To find a crystal with a linear thermal expansion coefficient at 300 K of 8.92 ×10⁻⁶/K (within 0.20 ×10⁻⁶/K) among 9 crystals that contain cobalt, I ran r2SCAN calculations in VASP 6.6.1, one candidate after another. For each candidate, the formation energy is known from earlier work, and I've listed it below.

```
candidate              formation energy (eV/atom)
CoSi (P2_13)                                -0.51
Co3IrSi4 (R3)                               -0.51
CoPtO2 (R-3m)                               -1.09
Co3PtSi4 (R3)                               -0.41
Co3NiSi4 (R3)                               -0.49
Co3PdSi4 (R3)                               -0.39
CoPdO2 (R-3m)                               -1.10
CoPtSi (half-Heusler)                       -0.51
CoSi (C2/m)                                 -0.41
```

I chose candidates with one trend in mind: in earlier results for crystals that contain cobalt, those with a higher formation energy tend to have a larger linear thermal expansion coefficient at 300 K.

The search began with CoPdO2, giving 5.82 ×10⁻⁶/K.

Too low, so I moved to a crystal with a higher formation energy, namely CoSi (P2_13) (-0.51 eV/atom), which gave 8.22 ×10⁻⁶/K.

With the result too low, I turned to Co3PdSi4, which has a higher formation energy (-0.39 eV/atom), and obtained 10.10 ×10⁻⁶/K.

A straight line through the last two results puts the target at a formation energy of about -0.47 eV/atom. Of those left, Co3NiSi4 comes nearest with -0.49 eV/atom, and it gave 8.84 ×10⁻⁶/K.

This crystal fits the target, so no further candidates needed checking.